Among 11 films that contain selenium, a crystal with an ionisation energy of 5.50 eV (tolerance 0.06 eV) was sought. Each candidate was calculated in turn with PBEsol in VASP. From earlier calculations, the mean nearest-neighbour distance was available for every candidate:

```
candidate,crystal structure,film,mean nearest-neighbour distance (Å)
CdHgSeS(11-20),R3m,4.2 Å,2.49
CdSeO4(100),Pmn2_1,9.9 Å,1.76
Gd2SeO2(101),I4/mmm,7.3 Å,2.32
MgBeSe2(11-20),P3m1,5.8 Å,2.27
ZnCd2SeS2(100),I-4m2,4.1 Å,2.37
ZnIn2Se4(101),I-42m,10.2 Å,2.47
Cd3Hg3TeSe2S3(10-10),P31m,12.8 Å,2.54
Cd3Te2Se(10-10),–,"12 Å, Se at the surface",2.69
Pb2SeS(110),P4/mmm,12.0 Å,2.80
CdSe(10-10),–,"15 Å, Se at the surface",2.60
Pb4Se3S(110),P4/mmm,6.0 Å,2.75
```

Among films that contain selenium, earlier data showed mean nearest-neighbour distance and ionisation energy mostly moving in opposite directions: a larger mean nearest-neighbour distance usually meant a lower ionisation energy. Candidates were picked accordingly.

1. ZnCd2SeS2(100) was calculated first. Its ionisation energy came out at 5.65 eV.
2. With the result too high, the search moved to a larger mean nearest-neighbour distance: ZnIn2Se4(101) (2.47 Å), which gave 5.72 eV.
3. For ZnIn2Se4(101), the value went the wrong way despite the mean nearest-neighbour distance. Other factors evidently played a part, and the search went on. Since the value exceeded the target, Cd3Hg3TeSe2S3(10-10) was chosen for its larger mean nearest-neighbour distance of 2.54 Å. The result was 5.53 eV.

This crystal matched the requirement, and the search ended after three runs.